The lattice parameter c of CuRu (R-3m) depends on the share of Cu replaced by Ag. The aim is a value of 14.066 Å, within 0.060 Å. The runs use PET-OMAD-S in UPET. Calculations are available only at 0, 25, 50, 75 and 100 %.

The starting point is 75 %. There the value is 13.820 Å. The target is higher than this. To learn which way to go, a second run is made at 25 %. It yields 13.241 Å.

A linear estimate gives about 96 %. The run is made at 100 %, as close as the settings allow. The result is 14.048 Å. This is within the tolerance. The search ends here.